Problem: find the biaxial strain in its plane for which the minimum direct gap of PtPI (single layer) equals 1.47 eV within a tolerance of 0.02 eV. Calculations use PBEsol in VASP 6.6.1. Consider only 0, +1, +2 and +4 %, since runs at any other setting are not possible here.

The first run, at 0 %, gives 1.54 eV. The first value is too high, and it was obtained at an end of the range. Only one direction is left. Setting +2 % gives 1.37 eV. From the last two runs, a linear estimate gives +0.8 %. The run at the nearest setting, +1 %, yields 1.46 eV. Result: +1 %, with 1.46 eV, which is within tolerance of the target 1.47 eV.